In-plane stress of Li2IrReO6 (R3) as a function of biaxial strain in the (0001) plane

At which biaxial strain in the (0001) plane does the in-plane stress of Li2IrReO6 (R3) come to 1.7 GPa? The answer is found by calculations with PBEsol in VASP. A deviation of up to 0.4 GPa is accepted. Runs are possible only at the following settings: -2, -1, +1 and +2 %.

At +2 %, the first run gives 3.7 GPa.

The current value is too high. It is known that more stretching needs more tensile stress. The search therefore moves to +1 %, which gives 1.9 GPa.

The target of 1.7 GPa is reached within the tolerance. The search stops after two runs.